Here is a search problem. Which of these 11 crystals that contain scandium has a longitudinal speed of sound of 3.88 km/s to within 0.20 km/s? We answer it with UPET at the PET-OMat-S level, one candidate after another.

From earlier calculations we already know the mean nearest-neighbour distance of every candidate:

| candidate | structure | mean nearest-neighbour distance (Å) |
|---|---|---|
| Sc3Al2N5 | Immm | 2.1194 |
| Y4MgScRh2 | R-3m | 3.0779 |
| YScN2 | Fd-3m | 2.3376 |
| Sc2AlRu | P4/mmm | 2.8525 |
| ScZnAlSnN4 | Pm | 2.0005 |
| ScTaRu2 | Heusler | 2.7558 |
| ScIn2N3 | P-3m1 | 2.3091 |
| Sc3InN4 | P4/mmm | 2.2435 |
| ScGa3C3 | P6_3/mmc | 2.1025 |
| Sc2AlInN4 | Fmmm | 2.1938 |
| Li2Sc2Sn | P4/mbm | 2.6431 |

Earlier results for crystals that contain scandium show that those with a larger mean nearest-neighbour distance mostly have a lower longitudinal speed of sound. We use this to guide the choice.

Our first calculation is for ScIn2N3, and it gives a longitudinal speed of sound of 6.54 km/s. Too high a result points to a larger mean nearest-neighbour distance, and Sc2AlRu, at 2.8525 Å, is calculated next, yielding 5.89 km/s. Since the result exceeds the target, the next candidate has a larger mean nearest-neighbour distance. This is Y4MgScRh2 (3.0779 Å), which gives 3.86 km/s. The result is close enough, so the search can stop here with this crystal.